# Finding the biaxial strain in the (0001) plane that gives NbN (NiAs type) a chosen maximum zone-centre phonon frequency without LO shift

The question here is at which biaxial strain in the (0001) plane the maximum zone-centre phonon frequency without LO shift of NbN (NiAs type) reaches 677.3 cm⁻¹, to within 2.0 cm⁻¹. We answer it with r2SCAN calculations in the unnamed code. Runs were not possible at arbitrary settings. We could use -1, 0, +1 and +2 % and no others.

Our first calculation is at 0 %. The result is 665.5 cm⁻¹.

The result lies below the target, but from a single run the right direction is unknown. A run at +1 % gives 654.2 cm⁻¹.

Drawing a straight line through the last two results, we expect the target near -1.0 %. We take the closest setting we can, -1 %, and get 676.8 cm⁻¹.

That is close enough to the target of 677.3 cm⁻¹, and no further runs were needed. In total the search took three runs.